### Adjustment of biaxial strain in the (010) plane to reach the required volume per atom of Hf2TiMoSi2 (P2_1/m)

At which biaxial strain in the (010) plane does the volume per atom of Hf2TiMoSi2 (P2_1/m) come to 16.43 Å³, within 0.03 Å³? Calculations with MACE-MPA-0 in MACE answer this. The set of permitted settings is -2.4, -1.2, 0, +1.2 and +2.4 %. Runs outside this set are not possible.

The first run, at +2.4 %, gives 17.11 Å³.
Stretching a crystal usually gives it more volume. With the value too high, this points to +1.2 % as the next setting. Result: 16.91 Å³.
Drawing a straight line through the last two points puts the target near -1.7 %. The run at -1.2 %, the closest available setting, gives 16.57 Å³.
The last two runs, joined by a straight line, give an estimate of about -2.2 %. The next run is at -2.4 %, the nearest setting available, and gives 16.45 Å³.
The target of 16.43 Å³ is met within tolerance, and the search stops here.

Runs described above, in the order in which they were made:

| strain (%) | volume per atom (Å³) |
|---|---|
| 2.4 | 17.11 |
| 1.2 | 16.91 |
| -1.2 | 16.57 |
| -2.4 | 16.45 |